## Biaxial strain in the (0001) plane as a route to a target density in Nb2CN (R-3m)

To find the biaxial strain in the (0001) plane that brings the density of Nb2CN (R-3m) to 7.601 g/cm³ within 0.010 g/cm³, runs with SevenNet-l3i5 in SevenNet 0.13.0 are made at several settings. Runs could be performed at 0, +1.2, +2.4 and +3.6 % and at no other settings.

A first calculation at 0 % gives 7.831 g/cm³. Here the value was too high, and stretching a crystal usually lowers its density. The next setting chosen on that basis was +1.2 %, giving 7.754 g/cm³. A straight line through the last two runs reaches the target at about +3.6 %. The nearest available setting is +3.6 %, which gives 7.598 g/cm³. Since this is within the tolerance of the target value, the search was complete after three runs.